### Finding the pressure at which LaZrNO2 (Pmma) reaches a target volume per atom

We want the pressure at which LaZrNO2 (Pmma) has a volume per atom of 14.843 Å³. A tolerance of 0.040 Å³ is allowed. The runs use SevenNet-l3i5 in SevenNet. Only 0, 2.5, 5 and 10 GPa can be used as settings.

We start at 2.5 GPa. The result is 14.595 Å³.

We try 0 GPa next, because the value is too low and pressure lowers the volume per atom. The run gives 14.815 Å³.

Close enough. The search stops after two runs.